Goal for ZrN (rock salt): find the strain along [001] under uniaxial stress that gives a Fermi velocity of 10.284 ×10⁵ m/s, to within 0.020 ×10⁵ m/s. Runs are done in Quantum ESPRESSO 7.5 at the PBEsol level. The available settings are 0, +1, +2 and +3 %, and no others can be run.

Starting at +3 %, the calculation gives 9.954 ×10⁵ m/s. Too low on the first run, which already used an extreme setting. The remaining choices all lie on one side. Trying +1 %: 10.276 ×10⁵ m/s. Target reached, and the search ends after two runs.